Aim: among 11 crystals that contain tellurium, find one with a density of states near the Fermi level of 0.612 states/eV per atom, within 0.020 states/eV per atom. Candidates are calculated one by one with revPBE in SIESTA. The structures used here were relaxed in advance at the PBEsol level. The mean atomic mass of each candidate is already known and is listed below.

```
candidate          mean atomic mass (u)
AgInTe2 (R3m)                       119
FeRuTeC (Pmn2_1)                     74
RhTe2 (Pnnm)                        119
ZrWTe8 (P422)                       130
GaIn2Te2Se (P3m1)                   106
HfWTe8 (P422)                       138
FeCoTeC (Pmn2_1)                     64
FeSbTeC (Pmn2_1)                     79
MnCdTe2 (P-3m1)                     106
CrTe (NiAs type)                     90
FeIrTeC (Pmn2_1)                     97
```

In earlier results for crystals that contain tellurium, the density of states near the Fermi level was mostly lower where the mean atomic mass was higher. This rule, limited to crystals that contain tellurium, informs the selection.

The search starts with HfWTe8, whose density of states near the Fermi level comes out at 0.273 states/eV per atom.

Since the value is too low, CrTe is chosen for its lower mean atomic mass of 90 u. Its result is 0.609 states/eV per atom.

The crystal matches the target of 0.612 states/eV per atom, so no further crystals need checking.